At which pressure does the mean nearest-neighbour distance of LaHf3Bi5 (P-62m) reach 2.847 Å, within 0.003 Å? Calculations with PET-OMat-S in UPET answer this. The possible settings are 0, 1.5, 3 and 4.5 GPa. Values between them were not calculated.

The search starts at 4.5 GPa. This gives 2.826 Å. So far the value was too low. The search moved to 1.5 GPa because pressure usually brings the atoms closer together. This run gave 2.867 Å. The last two runs define a straight line. It meets the target at about 3.0 GPa. The next run is at 3 GPa, the nearest setting. The result is 2.845 Å. The value is within the tolerance of the target, so the search stopped.